## Finding the strain along [100] under uniaxial stress that gives CsPbBrCl2 (P4/mmm) the band gap I want

Which strain along [100] under uniaxial stress brings the band gap of CsPbBrCl2 (P4/mmm) to 1.37 eV, within 0.01 eV, can be answered with PBEsol calculations in Quantum ESPRESSO, and that is what was done here. Only -3, -2, -1 and 0 % are available as settings for the runs.

The search begins at 0 %, which gives 1.53 eV. The first run used the setting at the very end of the range, and its result was too high, so the search continued with the settings on the only side left, beginning with -2 %. It gave 1.40 eV. The direction was right, but the step was too small. Going further, to -3 %, yields 1.33 eV. Both -3 % and -2 % were run, and the target of 1.37 eV sits between their results, but neither is close enough to count. Of the two, -2 % is closer at 1.40 eV. Drawing a straight line between the two results gives an estimate of about -2.4 %.